The question here is which pressure brings the density of MnAuC2O6 (R-3) to 6.6 g/cm³, with a tolerance of 0.1 g/cm³. The runs were done with LDA in VASP 6.6.1. The set of possible settings is limited to 0, 5, 10 and 20 GPa.

The search begins with a run at 20 GPa, which gives 7.2 g/cm³.

Because pressure raises the density, a value that is too high calls for 10 GPa next. This run gives 6.6 g/cm³.

That is close enough to the target of 6.6 g/cm³, and the search stops.